## Search for the share of Si replaced by Ga that gives WSi2 (I4/mmm) the wanted lattice parameter c

At which share of Si replaced by Ga does the lattice parameter c of WSi2 (I4/mmm) reach 7.897 Å, within 0.008 Å? This was determined with SevenNet-l3i5 calculations in SevenNet 0.13.0. Runs are restricted to 0, 5.56, 10 and 25 %.

At 0 %, the initial value is 7.860 Å. The first run was made at one end of the available range, and its result was too low. Only settings on one side of it therefore remain, and the next run uses 5.56 %, which gives 7.898 Å. With this value inside the tolerance, the search is complete. Exactly 7.897 Å would correspond to about 5.41 %, as interpolation between the runs shows.